# Screening films with (010) faces by ionisation energy

The target was an ionisation energy of 5.99 eV, within 0.10 eV, among 10 films with (010) faces. Calculations used HSE06@PBE in GPAW 26.7.0, one candidate at a time. Structure relaxation had been done earlier with r2SCAN. Values of band gap for all candidates were available from earlier calculations and are tabulated below.

```
candidate         crystal structure              film  band gap (eV)
Si3Sn(010)                     Fmm2  14.5 Å, H-capped          1.002
MgZnO2(010)                  Pmc2_1            22.4 Å          3.449
GaAlSb2(010)                 Pmc2_1            22.5 Å          1.095
Mg2Zn4Te3S3(010)                 Cm            18.5 Å          2.167
ZnWO4(010)                     P2/c            11.4 Å          4.928
SrSO3(010)                   P2_1/m            10.5 Å          5.419
Al2InSb3(010)                  Imm2            20.2 Å          1.163
Ag2S(010)                      Cmcm            10.4 Å          2.506
Al2GaAs2P(010)                 Imm2             5.9 Å          1.173
In2O3(010)                     Pbcn             8.3 Å          1.646
```

The search drew on earlier results for films with (010) faces, in which a larger band gap mostly coincided with a higher ionisation energy. For ZnWO4(010), the first candidate, the result was 8.50 eV. The result lay above the target. The next candidate, In2O3(010), had a smaller band gap (1.646 eV) and gave 7.61 eV. Too high. A smaller band gap was sought, and Si3Sn(010), at 1.002 eV, gave 4.65 eV. From the last two points, a straight line gave about 1.294 eV for the band gap at the target. Al2GaAs2P(010), with 1.173 eV, was nearest among those left and gave 5.79 eV. The search ended without a match. Based on the results so far and the rule that guided the search, the wanted crystal was expected to have a band gap between 1.173 eV and 1.646 eV, but no untried candidate fell in that range. The closest result was that of Al2GaAs2P(010), at 5.79 eV.